Which of 11 crystals that contain indium has a maximum zone-centre phonon frequency without LO shift of 612 cm⁻¹ within 20 cm⁻¹? Candidates are calculated one after the other with PET-OMAD-S in UPET 0.3.1. Values of mean nearest-neighbour distance for each candidate, from earlier calculations, are listed below.

| candidate | structure | mean nearest-neighbour distance (Å) |
|---|---|---|
| BaIn2 | P4/nmm | 3.23 |
| ScAl2InN4 | P3m1 | 1.96 |
| In2PN | P-4m2 | 2.29 |
| Y2ScInN4 | P4mm | 2.27 |
| AlGa2In2N5 | I-4m2 | 1.99 |
| In2Ag2Sn | Cm | 2.92 |
| Ga2InSb3 | I-4m2 | 2.68 |
| In4BiP3 | P-43m | 2.61 |
| Mg3In2 | R-3m | 3.02 |
| YSc2In2N5 | R3m | 2.29 |
| AlInSe2 | C2/c | 2.59 |

Earlier results show that maximum zone-centre phonon frequencies without LO shift of crystals that contain indium mostly fall as their mean nearest-neighbour distances rise. The choice of candidates follows this.

1. Starting with ScAl2InN4, the result is 768 cm⁻¹.
2. The result exceeds the target. The next candidate has a larger mean nearest-neighbour distance: Y2ScInN4 (2.27 Å), which gives 614 cm⁻¹.

The result matches the target, which identifies this crystal as the one sought and ends the search.